Which of 11 crystals that contain lanthanum has a band gap of 3.63 eV, within 0.20 eV? We calculate the band gap one candidate at a time with rSCAN in VASP 6.6.1. We take the structures from an earlier relaxation with PBEsol. We start from the mean atomic mass, already known for all candidates:

| candidate | mean atomic mass (u) |
|---|---|
| La5YO9 (R3) | 61.8 |
| La2AlGaO6 (R-3) | 47.1 |
| LaYAl2O6 (I-42m) | 37.8 |
| LaMn2Ge2 (I4/mmm) | 78.8 |
| KLaSn2O6 (P4/mmm) | 51.1 |
| KLaZrBiO6 (F-43m) | 57.4 |
| LaPd2Pb (P4/mmm) | 139.7 |
| LaYCF (R3m) | 64.7 |
| LaRu4P12 (Im-3) | 53.8 |
| LaSc4InN6 (C2/m) | 43.1 |
| LaYAl2O6 (Fm-3m) | 37.8 |

We choose candidates using a trend from earlier results for crystals that contain lanthanum: where the mean atomic mass is higher, the band gap is mostly smaller.

1. The first candidate is LaYCF, and its band gap comes out as 0.00 eV.
2. We need a higher result, so we take LaYAl2O6 (Fm-3m), with a lower mean atomic mass of 37.8 u. The calculation gives 3.64 eV.

So this crystal is the one we look for, found after two runs.